### Tuning the mean nearest-neighbour distance of Nb3Co12Mo (P4/mmm) by changing the biaxial strain in the (001) plane

The task was to find the biaxial strain in the (001) plane that brought the mean nearest-neighbour distance of Nb3Co12Mo (P4/mmm) to 2.5148 Å, within 0.0020 Å. Each run was a PBE calculation done in VASP. We could only run calculations at -1, 0, +1 and +2 %, so we limited the search to these settings.

The first run, at 0 %, gave 2.5326 Å. At this point the value was too high. We knew that stretching a crystal usually moves its atoms apart, so we chose -1 % as the next setting, on the side that this pointed to. It gave 2.5141 Å. The value lay within the tolerance, and the search was complete after two runs.